Picking one of the crystals that contain boron by its formation energy

Among 13 crystals that contain boron, we look for a formation energy of -0.513 eV/atom. Anything within 0.100 eV/atom will do. The formation energy comes from MACE-MPA-0+D3(BJ) calculations in MACE 0.3.16, done for one candidate after another. Each candidate's volume per atom is known from earlier calculations. The table lists them.

| candidate | volume per atom (Å³) |
|---|---|
| GaBAs2 (R3m) | 18.120 |
| YSc3B4O12 (R32) | 10.886 |
| AlB7As8 (Fmm2) | 19.212 |
| KBH8O7 (P-1) | 9.689 |
| GaB3PN3 (Pmm2) | 12.027 |
| RbBH8O7 (P-1) | 10.236 |
| BaAl2B2O7 (R32) | 15.066 |
| AlB3PN3 (Pmm2) | 10.894 |
| B2Se3 (P3_121) | 21.327 |
| GaCu2BS4 (I-4) | 15.992 |
| SrCaLi8B4O12 (P2/m) | 10.316 |
| InB3PN3 (Pmm2) | 12.524 |
| Al2GaBP4 (Pm) | 17.894 |

Among crystals that contain boron, a larger volume per atom mostly goes with a higher formation energy. This guides our choice.

Our first calculation is for SrCaLi8B4O12. It gives -2.640 eV/atom. Since the value is too low, a crystal with a larger volume per atom is chosen next. This is Al2GaBP4, with 17.894 Å³, and it gives -0.309 eV/atom. Above the target, so the next candidate should have a smaller volume per atom. GaCu2BS4, at 15.992 Å³, gives -0.545 eV/atom. This crystal is the one we were looking for.